This search asks which of 14 sheets that contain tantalum reaches a work function of 5.5 eV, within 0.1 eV. The work function is computed for a single candidate at each step, with PBE+D3(BJ) in VASP 6.6.1. Here is the mean nearest-neighbour distance of each candidate, as found in earlier calculations.

| candidate | form | mean nearest-neighbour distance (Å) |
|---|---|---|
| TaSn3Se8 | 2 layers | 2.66 |
| TaMoS4 | single layer | 2.43 |
| TaSnTe4 | 2 layers | 2.81 |
| LiTa2S4 | 2 layers | 2.47 |
| TiTaSe2S2 | 2 layers | 2.48 |
| HfTaTe2S2 | single layer | 2.60 |
| Ta2PdS6 | 2 layers | 2.40 |
| TaWTe4 | 2 layers | 2.74 |
| TaSnSe2S2 | 2 layers | 2.55 |
| HfTaSn2S8 | single layer | 2.52 |
| Hf2TaSe4S2 | single layer | 2.57 |
| LuTaSe2S2 | 2 layers | 2.53 |
| HfTaPtSe6 | single layer | 2.55 |
| TaNbPdSe6 | 2 layers | 2.53 |

We let earlier results for sheets that contain tantalum guide the choice. In those, the ones with a larger mean nearest-neighbour distance mostly have a smaller work function.

The first candidate is HfTaPtSe6, with a work function of 4.6 eV. That is too low, so the next candidate should have a smaller mean nearest-neighbour distance: Ta2PdS6, with 2.40 Å. It gives 5.5 eV. With this result within the tolerance, we have found our crystal after two runs in total.